Using UPET with PET-OMAD-S+D3(BJ), a series of runs for In2SbAs (P3m1) was made to locate the share of Sb replaced by P that gives a maximum zone-centre vibration frequency of 324 cm⁻¹ to within 3 cm⁻¹. Runs are restricted to 0, 33.3, 66.7 and 100 %.

The search begins at 0 %, where the result is 215 cm⁻¹. At the outermost setting the value already fell short of the target, which leaves settings on one side only. Of these, 66.7 % is run next, with a result of 330 cm⁻¹. The target lies between the results at 0 % and 66.7 %, so the next run is at 33.3 %, between the two, and gives 323 cm⁻¹. That is close enough to 324 cm⁻¹, and the search concludes after three runs. To obtain 324 cm⁻¹ exactly, interpolation between the runs suggests a setting of about 38.1 %.